We look for the biaxial strain in the (001) plane that brings the minimum direct gap of Mg2ZnO3 (I4/mmm) to 3.223 eV within 0.009 eV, using PBEsol in FLEUR MaX-R8.1. The set of possible settings consists of 0, +0.75, +1.5 and +2.25 % and nothing in between.

The search begins at 0 %, which gives 3.333 eV. We start at the end of the available settings, and the value comes out too high. The remaining settings all lie on one side, so we take +0.75 % next and find 3.276 eV.

The last two runs, joined by a straight line, reach the target near +1.45 %. The run at +1.5 %, the nearest setting, returns 3.218 eV. We accept this result, since it falls within the tolerance around the target 3.223 eV. The search ends after three runs.

Here are all the runs from the steps above, listed in the order in which they run.

```
strain (%)  minimum direct gap (eV)
0                             3.333
0.75                          3.276
1.5                           3.218
```